One candidate at a time, the density of 13 crystals of space group R-3c is calculated with PBEsol in VASP 6.6.1 until one comes to 7.4 g/cm³ within 0.2 g/cm³. The mean atomic mass of each candidate is already known and is listed below.

| candidate | mean atomic mass (u) |
|---|---|
| ScGaO3 | 32.54 |
| Mn2FeTe3 | 91.42 |
| Cs6Cl4O | 86.84 |
| Fe2Se3 | 69.72 |
| Sr3ZnIrO6 | 56.04 |
| HgPbO3 | 91.16 |
| LuAsO3 | 59.58 |
| AgAsO3 | 46.16 |
| ScInO3 | 41.55 |
| CrBO3 | 22.16 |
| ScAlO3 | 23.99 |
| ScBO3 | 20.75 |
| Sr3LiRuO6 | 42.44 |

In crystals of space group R-3c, as earlier results show, a higher density mostly accompanies a higher mean atomic mass. The search uses this as a guide.

The first candidate is HgPbO3, with a density of 10.7 g/cm³. Above target. Next is AgAsO3, whose mean atomic mass is lower, at 46.16 u. It returns 5.3 g/cm³. The straight line through the two latest results meets the target at a mean atomic mass near 63.66 u. The next candidate, LuAsO3 (59.58 u), returns 7.3 g/cm³. The search ends with this crystal, which meets the target after three runs.